**Search over pressure for a chosen band gap of LiBr (rock salt)**

The question here is which pressure brings the band gap of LiBr (rock salt) to 6.20 eV, within 0.01 eV. I ran HSE06 in Quantum ESPRESSO 7.5 to find it. I used structures relaxed with r2SCAN as input for these calculations. The available runs cover 0, 0.5, 1 and 1.5 GPa and nothing in between.

Starting at 1.5 GPa, I obtain 6.45 eV. My first run used a setting at one end of the available range, and the value came out too high. That left only the settings on one side. I ran 0.5 GPa next, and it gave 6.30 eV. From a straight line through the last two runs I expect the target near -0.17 GPa, so I go to 0 GPa, the closest available. The result is 6.21 eV. That is within the tolerance, so I ended the search here after three runs.